## A target effective electron mass among crystals that contain germanium

Among 10 crystals that contain germanium, find one with an effective electron mass of 0.42 mₑ to within 0.01 mₑ. Each candidate needs its own PBE calculation in GPAW. Earlier calculations give the minimum direct gap of each candidate. They are listed below.

| candidate | minimum direct gap (eV) |
|---|---|
| HfSiGe2O8 (P-1) | 2.11 |
| Si3Ge3N8 (Cc) | 3.19 |
| GeO2 (P3_121) | 3.16 |
| Sr2Si2GeO8 (P4bm) | 3.39 |
| Si5Ge6Sn (P-4m2) | 0.34 |
| ZrSi2GeO8 (I-4m2) | 1.21 |
| GeAs2S4 (Pnma) | 0.87 |
| Sc2GeS4 (I-4m2) | 1.04 |
| SiGePb2C4 (P3m1) | 0.35 |
| SiGeSn2O8 (Cmm2) | 1.17 |

In crystals that contain germanium, minimum direct gap and effective electron mass mostly move together. Those with a larger minimum direct gap tend to have a larger effective electron mass. We choose with this in mind. First up is SiGePb2C4, with a result of 0.07 mₑ. The value falls short. We choose Sr2Si2GeO8 next, since its minimum direct gap, 3.39 eV, is larger. It gives 0.42 mₑ. The search ends here. This crystal is the one.